### Screening of crystals that contain molybdenum for formation energy

Among 11 crystals that contain molybdenum, a crystal with a formation energy of -0.833 eV/atom within 0.070 eV/atom is sought. The formation energy is obtained for one candidate after another from PBEsol calculations in VASP.

For all candidates, the mean atomic mass is available in advance, as given in the following table.

```
candidate,mean atomic mass (u)
Mo5Ge3 (I4/mcm),87.20
WMo2TeO12 (Cm),43.46
TiMo2 (cubic Laves),79.92
CaMoS4 (I4_1/a),44.04
Mo2AsN (Pmm2),70.21
Ti2RuMoN2 (Imm2),53.46
K3MoCl6 (Fm-3m),42.59
NbCo6Mo (P4/mmm),67.81
WMoO6 (P6/mmm),46.97
NbWMo2 (Heusler),117.16
TiCu2AgMo (I4mm),75.76
```

Within crystals that contain molybdenum, earlier results show a higher formation energy for most of those with a higher mean atomic mass. This serves as a guide in choosing among the candidates.

A first calculation, for TiMo2, gives 0.012 eV/atom. With the result too high, a candidate with a lower mean atomic mass is selected, namely Ti2RuMoN2 at 53.46 u. It yields -0.898 eV/atom. This is the crystal in question, and no further candidates are examined.